This protocol describes a search through 16 films that contain chromium for a surface energy of 1.87 J/m², within 0.10 J/m². The candidates are calculated one by one with SevenNet 0.13.0 at the SevenNet-l3i5 level.

Earlier calculations already give the mean nearest-neighbour distance for every candidate. These values are collected in the following table.

| candidate | crystal structure | film | mean nearest-neighbour distance (Å) |
|---|---|---|---|
| CrWN2(110) | I4mm | 7.8 Å | 1.95 |
| CrNi3(11-20) | P-6m2 | 7.4 Å | 2.43 |
| CrMo3N4(10-10) | P-3m1 | 9.7 Å | 2.09 |
| Cr3Te2Se(11-20) | P-6m2 | 3.8 Å | 2.67 |
| Cr3B2(101) | P4/mbm | 5.1 Å | 1.96 |
| CrSb(11-20) | NiAs type | 4.0 Å | 2.68 |
| Cr2C(10-10) | P-3m1 | 4.9 Å | 1.95 |
| Nb2Cr2CN(110) | P4mm | 6.4 Å | 2.02 |
| CrAgSe2(11-20) | R3m | 7.5 Å | 2.47 |
| NbCrC(100) | P4/nmm | 6.2 Å | 1.99 |
| CrP(100) | Pnma | 8.0 Å | 2.27 |
| CrAlMo(110) | I4mm | 8.7 Å | 2.53 |
| CrWB2(010) | Amm2 | 9.1 Å | 1.99 |
| CrCuF4(100) | Cmmm | 13.5 Å | 1.98 |
| NbCr2WN2(100) | P4/nmm | 7.5 Å | 1.99 |
| ZrTi3CrN5(110) | I4mm | 8.6 Å | 2.02 |

Among films that contain chromium, a larger mean nearest-neighbour distance mostly goes with a lower surface energy, as earlier results show. We use this to choose which candidate to calculate.

The first calculation, for Cr3Te2Se(11-20), gives 0.26 J/m². Since we are below the target, we move to a smaller mean nearest-neighbour distance. CrNi3(11-20), at 2.43 Å, gives 2.67 J/m². From a linear estimate through the two most recent results, the target should lie at a mean nearest-neighbour distance of about 2.51 Å. The next candidate is CrAlMo(110), with 2.53 Å, and it gives 1.95 J/m². This value matches the target of 1.87 J/m², so the crystal is the one sought, and we stop here.